**Finding the isotropic strain that gives BP (zinc blende) the band gap we want**

The question here is at which isotropic strain the band gap of BP (zinc blende) reaches 1.51 eV, within 0.01 eV. We'll answer it with r2SCAN calculations in the unnamed code. We can only run it at 0, +0.5, +1, +1.5, +2, +2.5 and +3 %, so those are the settings to pick from.

Our first run is at +3 %, and it comes out at 1.53 eV. Too high on the first try, and that was at the end of the range, so there is nothing further in that direction. We go to +2 %, which comes out at 1.49 eV.

If you draw a straight line through the last two points, it reaches the target near +2.50 %. So we go to +2.5 %, the closest available, and get 1.51 eV. This result meets the target within the tolerance, and with three runs made, we're finished.